Target: a band gap of 0.71 eV, within 0.07 eV. Candidates: 11 crystals that contain gallium. Method: r2SCAN in GPAW, one candidate at a time. Earlier calculations give the formation energy of every candidate. The values are listed below.

| candidate | structure | formation energy (eV/atom) |
|---|---|---|
| Ga5InN6 | P3m1 | -0.487 |
| Al2Ga3Sb4As | Cm | -0.299 |
| CsRb3Ga4S8 | C2 | -1.235 |
| ScAlGaN3 | P3m1 | -1.205 |
| AlGa2P3 | P3m1 | -0.589 |
| Al3Ga2In5Sb6As4 | Pm | -0.310 |
| Ga2InBi2As | Cm | -0.141 |
| AlGa5SbAs5 | P2 | -0.435 |
| YGaSb2 | P3m1 | -0.412 |
| Al2GaInS6 | P-6m2 | -0.724 |
| AlGa4Sb2As3 | Cm | -0.375 |

Earlier results for crystals that contain gallium show that those with a higher formation energy mostly have a smaller band gap. This guides the choice.

Candidate 1 is CsRb3Ga4S8, with a result of 3.62 eV. The result is above the target. Next is Ga2InBi2As, whose formation energy is higher, at -0.141 eV/atom. It gives 0.00 eV. The last two results give a linear estimate: a formation energy of about -0.356 eV/atom. Of the candidates left, AlGa4Sb2As3 is closest, at -0.375 eV/atom. It gives 0.75 eV. This crystal is the match. The search took three runs.